Calculations with PBE in VASP are used to find at which shear strain between [110] and [001] the minimum direct gap of MgO (rock salt) equals 4.31 eV, within 0.01 eV. Calculations are available only at 0, +1.5, +3 and +4.5 %.

The first run, at 0 %, gives 4.50 eV. At the first setting, which lies at the edge of the range, the value was too high. The search continues on the only side left, with +3 %, and the result is 4.38 eV. A linear estimate from the two latest runs gives about +4.8 %. Running at +4.5 %, the closest available setting, yields 4.31 eV. This meets the target of 4.31 eV within the tolerance, which ends the search.